Search log for ZnS (P6_3mc): which strain along [0001] under uniaxial stress gives a uniaxial stress of 0.7 GPa, with a tolerance of 0.2 GPa? Each point is a SevenNet-0 calculation in SevenNet 0.13.0. Available settings for the runs: -1.5, -0.75, +0.75 and +1.5 %, and no others.

Starting point −0.75 % yields −0.8 GPa. Because more stretching needs more tensile stress, a value that is too low means stepping toward +0.75 %. Result: 0.8 GPa. This meets the tolerance. Search finished.